Finding the strain along [010] under uniaxial stress that gives Ge3SnO8 (Immm) the wanted density

The question here is at which strain along [010] under uniaxial stress the density of Ge3SnO8 (Immm) reaches 6.448 g/cm³, within 0.008 g/cm³. Calculations with rigid-ion Morse in LAMMPS 22 Jul 2025 are used to answer it. Calculations can be run only at the following settings: -2.4, -1.2, 0, +1.2 and +2.4 %.

At 0 %, the first calculation gives 6.406 g/cm³.

With the result too low, the choice of the next setting follows from the fact that stretching a crystal usually lowers its density. Running -1.2 % gives 6.447 g/cm³. With this result inside the tolerance, the search for 6.448 g/cm³ is complete after two runs.